Here is how I searched the 12 films with (010) faces for one with an ionisation energy of 4.747 eV, to within 0.100 eV. Each ionisation energy was calculated separately with PBEsol in the unnamed code. Earlier calculations give the mean nearest-neighbour distance for every candidate, and I have collected these in the following table.

| candidate | crystal structure | film | mean nearest-neighbour distance (Å) |
|---|---|---|---|
| NaCdSb(010) | Pnma | 9.4 Å | 2.92 |
| ScTaO4(010) | P2/c | 17.0 Å | 1.94 |
| MgTa2O6(010) | Pmn2_1 | 11.0 Å | 1.90 |
| Na2GaCoO4(010) | C2/m | 5.9 Å | 1.97 |
| ZrHfO4(010) | Pmmn | 7.2 Å | 2.01 |
| Mg2Zn4Te3S3(010) | Cm | 6.2 Å | 2.37 |
| Cd4PbS5(010) | C2/m | 5.8 Å | 2.64 |
| Ge3Sn3Te3SeS2(010) | Cm | 18.6 Å | 2.67 |
| Cd4Se3S(010) | Cm | 10.6 Å | 2.55 |
| NbGaO4(010) | Cmmm | 10.0 Å | 1.95 |
| Ga3AlN4(010) | Cm | 4.7 Å | 1.85 |
| ScAlIn2N4(010) | Cm | 8.5 Å | 1.97 |

In earlier results for films with (010) faces, the ones with a larger mean nearest-neighbour distance mostly have a lower ionisation energy, so I picked candidates with that in mind.

1. I started with Ga3AlN4(010), whose ionisation energy came out at 5.590 eV.
2. That is too high, so next I took a crystal with a larger mean nearest-neighbour distance: ZrHfO4(010), whose mean nearest-neighbour distance is 2.01 Å. It gave 5.879 eV.
3. The rule of thumb failed for ZrHfO4(010), whose result lay further from the target, so the mean nearest-neighbour distance alone does not settle it. The search continued from that point. To bring the value down, the next candidate needed a larger mean nearest-neighbour distance, so I took Mg2Zn4Te3S3(010) (2.37 Å), which gave 5.819 eV.
4. Being too high, the result pointed to a crystal with a larger mean nearest-neighbour distance. That was Cd4PbS5(010), at 2.64 Å, with a result of 4.741 eV.

That matches 4.747 eV, so this crystal is the one the search was after.